Question: which biaxial strain in the (001) plane gives MnFeCo2Ni4 (Pmm2) a mean nearest-neighbour distance of 2.37 Å, to within 0.01 Å? Runs with VASP 6.6.1 at the PBEsol level settle it. The calculations are limited to -4.5, -3, -1.5 and 0 %.

First result: 2.40 Å, at −3 %. With the value too high and given that stretching a crystal usually moves its atoms apart, the search continues at −4.5 %: 2.36 Å. The target, 2.37 Å, is met within tolerance, and the search ends.